### Finding the pressure that gives Sn3SeS5 (P3m1) a chosen lattice parameter a

At which pressure does the lattice parameter a of Sn3SeS5 (P3m1) reach 3.6809 Å, within 0.0010 Å? We answer this with calculations using PET-MAD-S 1.6+D3(BJ) in UPET 0.3.1. For this question, the set of allowed settings is fixed: 0, 0.5, 1 and 1.5 GPa.

Starting at 1.5 GPa, the calculation gives 3.6676 Å. The next run uses 1 GPa and gives 3.6740 Å. This choice follows from two facts: the value so far is too low, and pressure usually shortens the lattice parameters. A straight line through the last two runs reaches the target at about 0.46 GPa. The nearest available setting is 0.5 GPa, and it gives 3.6807 Å. The value is close enough to the target of 3.6809 Å, so no further run is needed.